We have 10 point defects in crystals that contain chlorine and want one whose gap between filled and empty levels is 0.41 eV, give or take 0.05 eV. The gap between filled and empty levels is calculated with VASP at the r2SCAN+D3(BJ) level, one crystal at a time. The table below lists the change in volume per atom of each candidate, taken from earlier calculations.

```
candidate  crystal structure                      defect  change in volume (%)
MgZnCl4                P-4m2                    12.5% Se                 2.790
BeCl2                   Ibam                    12.5% Se                 2.004
CuBiSCl2                Cmcm                      25% Zr                −2.063
BiSCl                   Pnma                    12.5% Sb                 4.433
NbCl3O               P-42_1m                     12.5% N                −0.045
AgBiSCl2                Cmcm  Ge-doped, cell of 30 atoms                −1.825
ZrNCl                   R-3m   S-doped, cell of 24 atoms                −0.240
Sn2AsPCl2                 Pm                       25% S                 0.458
Bi2BrClO2               P4mm  Pb-doped, cell of 24 atoms                 0.526
SbI3Cl8                  P-1                    11.1% Se                 1.456
```

In earlier results for point defects in crystals that contain chlorine, the change in volume per atom and the gap between filled and empty levels mostly rise together, with a larger change in volume per atom going with a larger gap between filled and empty levels. This tells us which candidate to pick.

1. First, S-doped ZrNCl: the calculation gives 0.00 eV.
2. We are below the target, so we go to SbI3Cl8 with 11.1% Se, whose change in volume per atom is larger at 1.456 %. This gives 0.45 eV.

This lies within the tolerance, so we have found our crystal after two runs.